To identify which of 9 crystals that contain indium has an effective electron mass of 0.453 mₑ within 0.010 mₑ, we calculate the candidates one at a time with PBEsol in VASP 6.6.1. The table below lists the band gap of each candidate from earlier calculations.

```
candidate	structure	band gap (eV)
Mg2InAgSe4	I-42m	1.1
Sc5GaInN7	Cm	0.7
ScNb2InO8	P2	3.3
Al2GaInSb4	Pmm2	0.4
AlGaIn2Se6	P1	0.8
Al2Ga3InAs6	Cm	0.5
MgInPO5	P2_1/c	2.9
Sc2In2BN5	Cm	0.7
Rb2InAgBr3Cl3	Fmm2	0.3
```

The choice follows a trend from earlier results for crystals that contain indium: those with a larger band gap mostly show a larger effective electron mass.

For ScNb2InO8, the first candidate, we obtain an effective electron mass of 1.809 mₑ.

The value exceeds the target, and we choose Al2Ga3InAs6, whose band gap is smaller at 0.5 eV. It gives 0.043 mₑ.

A linear estimate from the last two points suggests a band gap near 1.2 eV. The closest remaining candidate is Mg2InAgSe4, at 1.1 eV, giving 0.122 mₑ.

The value falls short of the target, and we choose MgInPO5, whose band gap is larger at 2.9 eV. It gives 0.456 mₑ.

This crystal meets the requirement, and no further candidates need checking.